# Setting the thickness of a film with (110) faces to hit a target electron affinity for CdO (zinc blende)

The question was which thickness of a film with (110) faces brings the electron affinity of CdO (zinc blende) to 4.81 eV, give or take 0.01 eV. I answered it with PBEsol runs in GPAW. Keep in mind that the settings are limited to 3.6, 5.4, 7.2 and 9 Å.

I began with a run at 7.2 Å. It came out at 5.17 eV. The value was too high. With one point I didn't know the direction, so I tried 3.6 Å. That gave 4.78 eV. The runs at 3.6 Å and 7.2 Å bracket the target. Next was 5.4 Å, in between. That gave 4.81 eV. This lies within the tolerance of the target. The search took three runs.

For reference, this is the full list of runs in the order they were done.

\begin{tabular}{lr}
\hline
thickness (Å) & electron affinity (eV) \\
\hline
7.2 & 5.17 \\
3.6 & 4.78 \\
5.4 & 4.81 \\
\hline
\end{tabular}